The question considered here is which pressure brings the mean nearest-neighbour distance of InAu4Sb (F-43m) to 2.93 Å, to within 0.01 Å. It is answered by calculations in VASP with SCAN. Runs were possible at 0, 2, 4, 6 and 8 GPa only, and the discussion below is confined to these settings.

The search begins at 8 GPa, where the result is 2.87 Å. At 4 GPa, the calculation gives 2.90 Å. This setting was selected because the preceding value was too low and because pressure usually brings the atoms closer together. Drawing a straight line through the two most recent results, the target would be met at approximately 0.0 GPa. The calculation is therefore made at 0 GPa, the nearest available setting, and gives 2.93 Å. The deviation from the target is within the tolerance. The search is accordingly complete after three runs.

In summary, the complete sequence of runs is set out in the following table.

```
pressure (GPa)  mean nearest-neighbour distance (Å)
8                                              2.87
4                                              2.90
0                                              2.93
```